Finding the biaxial strain in the (0001) plane that gives PdTe2 (CdI2 type) a target Fermi velocity

The aim is to find the biaxial strain in the (0001) plane at which PdTe2 (CdI2 type) has a Fermi velocity of 6.42 ×10⁵ m/s (tolerance 0.01 ×10⁵ m/s). Calculations were run with r2SCAN in VASP. The available settings are limited to 0, +1.2, +2.4 and +3.6 %.

The first run, at 0 %, gives 6.50 ×10⁵ m/s.

The first run used a setting at one end of the available range, and its value was too high. Only settings on one side therefore remain, and the next is +1.2 %, which gives 6.45 ×10⁵ m/s.

Drawing a straight line through the last two results puts the target near +1.9 %. At +2.4 %, the nearest setting available, the value is 6.42 ×10⁵ m/s.

That lies close enough to 6.42 ×10⁵ m/s, and the search stops after three runs.